Finding the thickness of a film with (10-10) faces at which GaCuO2 (P6_3/mmc) reaches a given mean nearest-neighbour distance

Consider GaCuO2 (P6_3/mmc). Calculations with PBE in the unnamed plane-wave code are used to find the thickness of a film with (10-10) faces at which its mean nearest-neighbour distance equals 1.8902 Å, to within 0.0009 Å. Runs are available only at 5.2, 7.9, 10.5 and 13.1 Å, and no intermediate settings may be used.

At 5.2 Å, the starting point, the result is 1.8781 Å.

With the first setting taken from one end of the range, the value it gives is too low, and so the search can only continue in one direction. Moving on to 7.9 Å, we obtain 1.8899 Å.

The result lies within the tolerance, and the search for 1.8902 Å is complete after two runs.